The question was at which pressure the minimum direct gap of SiO2 (I-42d) comes to 10.356 eV, within 0.030 eV. We answered it with GLLB-SC calculations in GPAW. The crystal structures had been relaxed beforehand with a different method, PBE. The accessible settings are restricted to 0, 2.5, 5 and 7.5 GPa.

At 0 GPa, the first calculation gave 10.090 eV. The search began at an extreme setting. That run gave a value below the target. All remaining candidates therefore lie on one side. The next run, at 5 GPa, gives 10.544 eV. Drawing a straight line through the last two results gives about 2.9 GPa for the target. The closest setting available, 2.5 GPa, gave 10.341 eV. This lies within the tolerance of the target value. No further runs are needed.